Goal: find which of 11 crystals that contain aluminium has a formation energy of −3.089 eV/atom, within 0.100 eV/atom. The formation energy is calculated for one candidate at a time with MACE-MPA-0+D3(BJ) in MACE 0.3.16. Earlier calculations give the mean nearest-neighbour distance of every candidate:

```json
[
  {"candidate": "ScAl2InN4 (P4mm)", "mean nearest-neighbour distance (Å)": 2.00},
  {"candidate": "Al2BSbAs2 (Cm)", "mean nearest-neighbour distance (Å)": 2.26},
  {"candidate": "Al2O3 (R-3)", "mean nearest-neighbour distance (Å)": 1.85},
  {"candidate": "Al3Ga3SbAs5 (Cm)", "mean nearest-neighbour distance (Å)": 2.46},
  {"candidate": "AlGaS3 (R32)", "mean nearest-neighbour distance (Å)": 2.38},
  {"candidate": "Al2CdS4 (spinel)", "mean nearest-neighbour distance (Å)": 2.43},
  {"candidate": "AlGa3In2N6 (Cm)", "mean nearest-neighbour distance (Å)": 1.96},
  {"candidate": "Al4As3P (P-43m)", "mean nearest-neighbour distance (Å)": 2.40},
  {"candidate": "LuYAl2O6 (I-42m)", "mean nearest-neighbour distance (Å)": 1.95},
  {"candidate": "Al2SiO5 (Pnma)", "mean nearest-neighbour distance (Å)": 1.69},
  {"candidate": "Al2AsCNO (R-3m)", "mean nearest-neighbour distance (Å)": 1.96}
]
```

Earlier results for crystals that contain aluminium show that those with a larger mean nearest-neighbour distance mostly have a higher formation energy. This guides the choice. Starting with ScAl2InN4: −1.073 eV/atom. Since the value is too high, Al2SiO5 is tried next for its smaller mean nearest-neighbour distance of 1.69 Å. It gives −3.156 eV/atom. Close enough to −3.089 eV/atom, so this crystal is the one looked for.